Tuning the strain normal to the plane of As3N5 (Imm2) by biaxial strain in the (100) plane

I ask at which biaxial strain in the (100) plane the strain normal to the plane of As3N5 (Imm2) reaches −0.164 %, within 0.020 %, and answer it with r2SCAN calculations in VASP 6.6.1. The available settings are limited to -2.4, -1.2, +1.2 and +2.4 %. No other settings can be run.

The run at −1.2 % comes first and gives 0.101 %. The value so far is too high. Since a crystal that is stretched in a plane usually gets thinner across it, I move to +1.2 %, which gives −0.083 %.

Drawing a straight line through the two latest results, I expect the target at roughly +2.3 %. The nearest setting I can use is +2.4 %. It gives −0.151 %. This result lies close enough to −0.164 %, and the search ends after three runs.